# Finding the biaxial strain in the (11-20) plane that gives SiC (P6_3mc) a chosen density

At which biaxial strain in the (11-20) plane does the density of SiC (P6_3mc) reach 3.152 g/cm³, within 0.009 g/cm³? SevenNet-0 calculations in SevenNet 0.13.0 answer this. Only 0, +1, +2 and +3 % are available as settings for the runs.

We start at 0 % and obtain 3.172 g/cm³.

The current result is too high. We use the fact that stretching a crystal usually lowers its density and choose +2 % as the next setting. This run gives 3.084 g/cm³.

The runs at 0 % and +2 % bracket the target. We try +1 % in between and obtain 3.128 g/cm³.

The search ends without a match. Settings 0 % and +1 % lie next to each other and enclose the target 3.152 g/cm³, yet both miss the tolerance. We report 0 % as the closest, at 3.172 g/cm³, and estimate by linear interpolation that the target corresponds to about +0.5 %.